Our task is to find the share of Ta replaced by V at which ZrTaCN (P3m1) has a mean nearest-neighbour distance of 2.17 Å, within 0.01 Å. We shall do this by running PBEsol calculations in the unnamed code. Runs are possible at 0, 25, 50, 75 and 100 %, and at no other settings in between or beyond these.

Our first calculation is at 25 %. The result is 2.22 Å. We are above the target, and we cannot tell from one result which way to go. A run at 0 % gives 2.25 Å. Using a linear estimate based on the last two runs, the target should lie at about 67 %. We try 75 %, the nearest available setting, which gives 2.17 Å. That falls within the tolerance, and the search is complete.